LaYSc2O6 (Cm): finding the strain along [100] under uniaxial stress that gives a chosen volume per atom

I looked for the strain along [100] under uniaxial stress at which the volume per atom of LaYSc2O6 (Cm) hits 13.050 Å³ (tolerance 0.010 Å³), using PBEsol in VASP 6.6.1. Runs are only available at 0, +0.75, +1.5 and +2.25 %.

A first run at +1.5 % gives 13.147 Å³. Stretching a crystal usually gives it more volume. With the current value too high, that points to +0.75 %, and the run there gives 13.087 Å³. Drawing a straight line through the last two results gives about +0.29 %. At 0 %, the closest setting, the result is 13.028 Å³. No setting reaches 13.050 Å³ within the tolerance. 0 % and +0.75 % are neighbours and bracket it, but both miss. The closest is 0 % with 13.028 Å³, and a straight line between the two results crosses 13.050 Å³ at about +0.28 %.